We want to find the biaxial strain in its plane at which the electron affinity of NbReMo2S8 (single layer) comes to 4.681 eV, to within 0.020 eV, using PBEsol calculations in GPAW. Only the settings 0, +1, +2 and +3 % are available for runs.

Our first calculation was done at 0 %. It gives 4.463 eV. The first run already used the setting at the end of the range, and its value came out too low. Only settings on one side remain, so the next run used +2 %, which gave 4.695 eV. That result falls inside the tolerance, and the search ends after two runs.